### Which pressure gives Al (fcc) the wanted volume per atom

Here is how I found the pressure at which Al (fcc) has a volume per atom of 15.667 Å³, to within 0.040 Å³. All runs were done with r2SCAN+D4 in VASP 6.6.1. Bear in mind that the calculations can be set up at 0, 1.5, 3, 4.5 and 6 GPa and at no other settings.

My starting point was 3 GPa, and the result there was 15.230 Å³. Since the value was too low and pressure lowers the volume per atom, the sensible next step was 1.5 GPa. It gave 15.446 Å³.

On a straight line through the previous two points the target falls at about 0.0 GPa. Taking the nearest setting, 0 GPa, gave 15.679 Å³. Since this lies within the tolerance, the search was complete after three runs.

Here are all the runs I just described, in the order I made them:

```
pressure (GPa)  volume per atom (Å³)
3                             15.230
1.5                           15.446
0                             15.679
```